The aim is to find the share of O replaced by N at which the lattice parameter c of SiO2 (rutile) reaches 2.72 Å, within 0.01 Å. Calculations with LDA in VASP answer this. Runs were possible only at the settings 0, 6.25, 12.5 and 25 %.

The starting point is 0 %. It gives 2.67 Å.

Since the first setting lies at one end of the range, a result that is too low leaves only one side open. The search moves to 6.25 %. This run gives 2.68 Å.

By a linear estimate, the target lies at roughly 31.2 %. The run is made at 25 %, the nearest available setting. It returns 2.72 Å.

This value meets the target of 2.72 Å within the tolerance. The search is complete.